Calculations with PBE in VASP 6.6.1 were run to find the share of Ge replaced by Sn that brought the density of Si5Ge3C4 (Pm) to 4.25 g/cm³ within 0.06 g/cm³. Runs were possible only at 0, 33.3, 66.7 and 100 %.

A first calculation at 100 % returned 4.60 g/cm³. Since the first run was already at the limit of the range and gave too high a value, the remaining settings all lay in one direction. 33.3 % was selected next. Result: 4.37 g/cm³. The change was in the right direction but too small. A run further on, at 0 %, gave 4.09 g/cm³. The search was closed with no setting inside the tolerance. Results for 0 % and 33.3 %, which were neighbours in the available set, lay on either side of 4.25 g/cm³. 33.3 % gave the closer value, 4.37 g/cm³. A straight-line fit between them reached the target at approximately 19 %.